Finding the strain along [110] under uniaxial stress that gives Sr2RuSnO6 (I4/m) the wanted volume per atom

We look for the strain along [110] under uniaxial stress at which Sr2RuSnO6 (I4/m) has a volume per atom of 13.32 Å³, within 0.01 Å³, and run MACE-MPA-0 calculations in MACE to find it. We pick the answer from 0, +1.5, +3 and +4.5 %, because those are the only settings we can run.

Our first run uses +3 % and returns 13.42 Å³. With the value too high, we turn to 0 %, because stretching a crystal usually gives it more volume. This run gives 13.24 Å³.

The linear estimate from the last two runs points to about +1.3 %, so we run the nearest setting, +1.5 %, and get 13.33 Å³. That is within the tolerance, so no further runs are needed.